### Choice of the biaxial strain in its plane for a prescribed work function of Pt3Te2 (single layer)

We determine the biaxial strain in its plane at which the work function of Pt3Te2 (single layer) reaches 3.720 eV within 0.020 eV, using revPBE calculations in Quantum ESPRESSO. Input structures were relaxed with PBE in a separate step. Calculations are available only at the following settings: -2, -1, 0, +1 and +2 %.

Starting at -2 %, the calculation returns 3.644 eV. An extreme setting was tried first. Its result was too low, which leaves only the settings on one side of it. Of these, 0 % is run next and gives 3.814 eV. From a straight line through the last two runs, the target lies at about -1.1 %. The run at -1 %, the closest available setting, gives 3.725 eV. This lies within the tolerance, and the search ends.